### Searching tungsten vacancies for a target defect formation energy

Which of 10 tungsten vacancies has a defect formation energy of 4.567 eV, within 0.060 eV? The defect formation energy is calculated with MACE-MPA-0+D3(BJ) in MACE, one candidate at a time.

Earlier calculations provide these maximum shifts of a host atom for the candidates:

| candidate | crystal structure | defect | max. shift of a host atom (Å) |
|---|---|---|---|
| W2Mo2TeSe7 | P3m1 | W vacancy (site 2 of 2), cell of 35 atoms | 0.19 |
| W3MoS8 | Pmm2 | W vacancy (site 2 of 3), cell of 23 atoms | 0.11 |
| W2SeS3 | P3m1 | W vacancy (next to 6 S), +1% biaxial strain in the (0001) plane, cell of 23 atoms | 0.10 |
| WSeS | P-6m2 | W vacancy (next to 6 Se), cell of 23 atoms | 0.14 |
| WMoSe4 | P-6m2 | W vacancy, cell of 23 atoms | 0.15 |
| WMoSe2S2 | P-6m2 | W vacancy, cell of 23 atoms | 0.10 |
| WSe2 | P6_3/mmc | W vacancy, −1.2% biaxial strain in the (0001) plane, cell of 23 atoms | 0.15 |
| WS2 | P6_3/mmc | W vacancy, +2.4% biaxial strain in the (0001) plane, cell of 23 atoms | 0.10 |
| W2Se3S | P3m1 | W vacancy (next to 3 S and 3 Se), cell of 23 atoms | 0.13 |
| W4TeSe7 | P3m1 | W vacancy (site 3 of 4), cell of 35 atoms | 0.10 |

Among tungsten vacancies, earlier results link a larger maximum shift of a host atom to a lower defect formation energy in most cases. The search uses this.

1. The first run, on the W vacancy in WMoSe4, yields 3.056 eV.
2. Too low, so the search moves to a smaller maximum shift of a host atom and takes the W vacancy in W2SeS3 (0.10 Å), which yields 4.570 eV.

This crystal fits the target, and no further candidates are needed.